## Biaxial strain in the (0001) plane needed for the target density of CdSnO3 (R-3)

Using PBEsol+D3 in SIESTA, we search for the biaxial strain in the (0001) plane at which the density of CdSnO3 (R-3) equals 7.159 g/cm³ within 0.004 g/cm³. Calculations can be run at -1.5, -1, -0.5 and 0 % and at no other settings.

We start at 0 % and obtain 7.101 g/cm³. So far the result is too low, and stretching a crystal usually lowers its density. The search therefore moves to -0.5 %, giving 7.130 g/cm³. The last two runs, joined by a straight line, point to about -1.00 %. The nearest setting available is -1 %, which gives 7.159 g/cm³. The target, 7.159 g/cm³, is met within tolerance. Search complete.